At what share of Ti replaced by Zr does the volume per atom of TiN (rock salt) reach 10.0 Å³, within 0.1 Å³? Calculations with PBEsol in Quantum ESPRESSO answer this question. Calculations can be run only at the settings 0, 25, 50, 75 and 100 %.

The search starts at 50 %, where the value is 10.7 Å³. With the value above the target, a probe at 100 % follows. It returns 11.8 Å³.

The last two runs define a straight line. It meets the target at roughly 18 %, so the next run is at 25 %. The value is 10.0 Å³. This meets the target of 10.0 Å³ within the tolerance. The search stops after three runs.